To find the share of Sr replaced by Ba that brings the band gap of Sr2NbAlO6 (P4/mmm) to 0.773 eV (within 0.006 eV), a series of rSCAN calculations was run in VASP. Before these calculations, all structures were relaxed using r2SCAN. Only the following settings can be checked: 0, 25, 50, 75 and 100 %.

At 0 %, the starting point, the result is 0.817 eV.

Run one was made at the end of the range and returned too high a value. That leaves settings on one side only. 25 % comes next and gives 0.785 eV.

Right direction, but short of the target. Going on to 50 % gives 0.754 eV.

No available setting meets the target. Neighbours 25 % and 50 % bracket 0.773 eV, yet both miss the tolerance. Closest: 25 %, at 0.785 eV. Linear interpolation puts the target at about 35 %.